Tuning the maximum atomic spin moment of Nb2Cr2SiC3 (P3m1) by biaxial strain in the (0001) plane

We want the biaxial strain in the (0001) plane at which Nb2Cr2SiC3 (P3m1) has a maximum atomic spin moment of 0.94 μB, to within 0.01 μB. The runs below use LDA in VASP. Keep in mind that the calculations are available at -1, -0.5, 0, +0.5 and +1 % and at no other settings.

The first run, at 0 %, gives 1.06 μB. Since the value is too high and one run says nothing about direction, we add a run at -0.5 %, which yields 1.00 μB. A linear estimate from the last two runs puts the target near -1.00 %. We run at -1 %, the closest available setting, and get 0.94 μB. That meets the target within the tolerance, which ends the search after three runs.

The following table gives each run in turn, in the same order as they were made.

| strain (%) | max. spin moment of an atom (μB) |
|---|---|
| 0 | 1.06 |
| -0.5 | 1.00 |
| -1 | 0.94 |